## A target mean nearest-neighbour distance among crystals that contain niobium

Which of 14 crystals that contain niobium has a mean nearest-neighbour distance of 1.998 Å, within 0.030 Å? We calculate the mean nearest-neighbour distance for one candidate at a time with HSE06 in the unnamed code. The mean atomic mass needs no new calculation. The values for all candidates are these:

```
candidate,structure,mean atomic mass (u)
Nb2Al3Ir,P6_3/mmc,76
NbVO4,Pmn2_1,35
Nb8Cr,I4/mmm,88
Nb3Al2Mo3,R32,78
TaNb2In,P2/c,120
NbNi2Rh,P4/mmm,78
NbMo2,cubic Laves,95
Nb5Se4,I4/m,87
LaNbO4,C2/c,49
NbV5Ni2,P-4m2,58
NbV3,P4/mmm,61
Ta4Nb,I4/m,163
Nb4C3N,Fmm2,53
NbV5C3,P31m,43
```

Earlier results for crystals that contain niobium show that those with a higher mean atomic mass mostly have a larger mean nearest-neighbour distance, and we use this to guide the choice. The first candidate is Nb5Se4, and its mean nearest-neighbour distance comes out as 2.615 Å. That is too high, so next comes a crystal with a lower mean atomic mass: NbVO4, whose mean atomic mass is 35 u. It gives 1.889 Å. Drawing a straight line through the last two points, we expect the target at a mean atomic mass of roughly 43 u. NbV5C3, with 43 u, is nearest among those left. Its result is 2.002 Å. Its value matches the target of 1.998 Å within the tolerance, so this is the crystal the search was meant to find.